# The density of crystals of space group Pmmm and the search for a match

Which of 9 crystals of space group Pmmm comes to a density of 3.54 g/cm³, within 0.50 g/cm³, is found by calculating the candidates one after another with r2SCAN+SOC in the unnamed plane-wave code.

Each candidate comes with a known mean atomic mass, as listed here.

| candidate | mean atomic mass (u) |
|---|---|
| Al5Ir | 55 |
| Al5Cu | 33 |
| AgPtW3Mo3 | 143 |
| HfTi3N4 | 47 |
| Ti3NbN4 | 37 |
| ZrTi3N4 | 36 |
| RhIrWMo | 144 |
| CsKPdBr4 | 85 |
| Nb3AgPtW3 | 142 |

Among crystals of space group Pmmm, a higher mean atomic mass has mostly gone together with a higher density in earlier results, and the search makes use of this.

The first candidate is Nb3AgPtW3, whose density comes out at 14.11 g/cm³. Too high, so we move to a lower mean atomic mass. The choice is Ti3NbN4, whose mean atomic mass is 37 u, and its result is 6.19 g/cm³. To bring the value down toward the target, we take Al5Cu, with a lower mean atomic mass of 33 u. Its result is 3.64 g/cm³. The target of 3.54 g/cm³ has now been reached closely enough, and this crystal ends the search after three runs.